At what biaxial strain in the (001) plane does the density of ZnCd2Te2S (Imm2) come to 5.45 g/cm³, within 0.01 g/cm³? Calculations with Stillinger-Weber in LAMMPS 22 Jul 2025 will settle this. We should keep in mind that runs can only be made at the following settings: -2, -1, 0, +1 and +2 %.

Starting at 0 %, we find 5.56 g/cm³. The value so far is too high. Since stretching a crystal usually lowers its density, the next setting should lie on the side this indicates, and so we take +2 %, which gives 5.45 g/cm³. This is within the tolerance, and the search is complete after two runs.